**Biaxial strain in the (11-20) plane required for a target density in GeTe (R3m)**

This search determines the biaxial strain in the (11-20) plane that gives GeTe (R3m) a density of 6.202 g/cm³ within 0.010 g/cm³. Each run is an LDA calculation in SIESTA 5.4.2. No runs can be made at settings other than 0, +1, +2 and +3 %.

A first run at 0 % yields 6.303 g/cm³.

The value so far is too high. Since stretching a crystal usually lowers its density, the next setting is +1 %, which gives 6.208 g/cm³. This meets the target within the tolerance. The search ends after two runs.